Using the chgnet package at the CHGNet 0.3.0 level, I search for the thickness of a film with (100) faces that brings the mean nearest-neighbour distance of PtGe2 (Pnnm) to 2.457 Å, with a tolerance of 0.002 Å. Only the settings 5.8, 8.7, 11.7 and 14.6 Å could be computed, so the answer has to be chosen from among them.

The initial run at 8.7 Å gives a value of 2.475 Å. The value lies above the target. With only one point I cannot tell the direction, so I try 14.6 Å next and obtain 2.490 Å. As the last step moved away from the target, the next run is at 5.8 Å, on the other side. The result is 2.458 Å. This is close enough to 2.457 Å to meet the tolerance, and I stopped there.